Task: among 15 crystals of space group P4/mmm that contain oxygen, find one with a density of 7.23 g/cm³ ± 0.30 g/cm³. Candidates are calculated one by one with PBE in VASP. For every candidate the mean atomic mass is known beforehand. It is given below.

| candidate | mean atomic mass (u) |
|---|---|
| Mg3O2 | 21 |
| ScSi4O | 29 |
| InO2 | 49 |
| Ba2TiO4 | 55 |
| Sr4HfO | 91 |
| NaTa3O2 | 100 |
| La2O | 98 |
| Ga2O | 52 |
| HfNb2O5 | 56 |
| Nb2SnB2O | 57 |
| ZnGa2O2 | 47 |
| Zn4SeO3 | 49 |
| Ga3BiO4 | 60 |
| Sn2PbO2 | 95 |
| YMg2O2 | 34 |

In earlier results for crystals of space group P4/mmm that contain oxygen, the density is mostly higher where the mean atomic mass is higher. This was taken as a guide for the search among crystals of space group P4/mmm that contain oxygen.

1. Starting with NaTa3O2, a density of 10.83 g/cm³ is obtained.
2. To bring the value down, Ga3BiO4 is calculated (mean atomic mass 60 u, lower): 6.81 g/cm³.
3. This is too low, so a crystal with a higher mean atomic mass is taken next: Sr4HfO, with 91 u. It gives 4.20 g/cm³.
4. The result for Sr4HfO moved away from the target, against the rule of thumb. The mean atomic mass is therefore not all that counts. The search is continued. To raise the value, La2O is calculated (mean atomic mass 98 u, higher): 7.00 g/cm³.

The crystal sought is therefore this one. No further candidates were examined.